Task: among 9 crystals that contain cadmium, find one whose band gap is 1.737 eV, within 0.060 eV. The band gap comes from GLLB-SC calculations in GPAW, done one at a time. The structures come from an earlier relaxation with PBEsol. The mean atomic mass of every candidate is known beforehand:

| candidate | structure | mean atomic mass (u) |
|---|---|---|
| CdF2 | fluorite | 50 |
| ZnCd2SeS2 | Imm2 | 72 |
| Mg2Cd4SeS5 | P3m1 | 61 |
| TiZnCdSe4 | I-4 | 77 |
| Mg4CdTe5 | R3m | 85 |
| SrCd2P2 | P-3m1 | 75 |
| Be2Cd4Te5Se | Pmm2 | 99 |
| ZnCdH2F2 | Cmmm | 36 |
| CdAs2 | I4_122 | 87 |

Earlier results for crystals that contain cadmium show that those with a higher mean atomic mass mostly have a smaller band gap. This guides the choice of the next candidate. For a start, Mg2Cd4SeS5 is taken. Its band gap is 2.198 eV. Too high. The search moves to a higher mean atomic mass and takes ZnCd2SeS2 (72 u). Its result is 2.305 eV. The value for ZnCd2SeS2 moved the wrong way. The rule of thumb based on the mean atomic mass is only a guide, and the search continues. Since the value is too high, TiZnCdSe4 is chosen next for its higher mean atomic mass, 77 u. It gives 1.551 eV. A straight line through the last two results puts the target at a mean atomic mass of about 76 u. Of the remaining candidates, SrCd2P2 comes nearest, with 75 u, and gives 1.710 eV. That matches the target of 1.737 eV, so this is the crystal sought. The search stops here.